## Search among crystals of space group R3 for a crystal with a prescribed effective electron mass

We sought which of 15 crystals of space group R3 has an effective electron mass of 0.81 mₑ, within 0.07 mₑ, calculating the effective electron mass one candidate at a time with r2SCAN in VASP. From earlier calculations, the minimum direct gap is available for all candidates. These values are listed below.

```
candidate    minimum direct gap (eV)
Li2SnTeO6                      2.802
Ag3SBr                         1.322
Zn3SeS2                        2.364
MgCdSn2O6                      2.533
Si5Ge7                         0.669
MgCdGePbO6                     1.076
YAl3O6                         5.894
Mg2TiSiO6                      3.962
Y2AlGaO6                       4.377
Hg2Ge2N3Cl3                    0.625
Ga5BN6                         2.768
Sc3GaO6                        4.968
CsKPbH6O6                      2.720
CsKGeH6O6                      4.672
AlIn5N6                        0.626
```

For crystals of space group R3, earlier results indicate that the effective electron mass is mostly larger where the minimum direct gap is larger. We use this to guide the choice.

A first calculation for MgCdSn2O6 gives 0.26 mₑ.

The value lies below the target, and the next candidate, Mg2TiSiO6, has a larger minimum direct gap of 3.962 eV. It yields 2.43 mₑ.

On a linear estimate from the two most recent results, the target corresponds to a minimum direct gap near 2.895 eV. The closest remaining candidate is Li2SnTeO6, at 2.802 eV. Its result is 0.47 mₑ.

The search therefore concludes without finding a suitable crystal. According to the guiding rule and the values obtained so far, the minimum direct gap of the wanted crystal should lie between 2.802 eV and 3.962 eV, but every untried candidate lies outside this window. The nearest value, 0.47 mₑ, was found for Li2SnTeO6.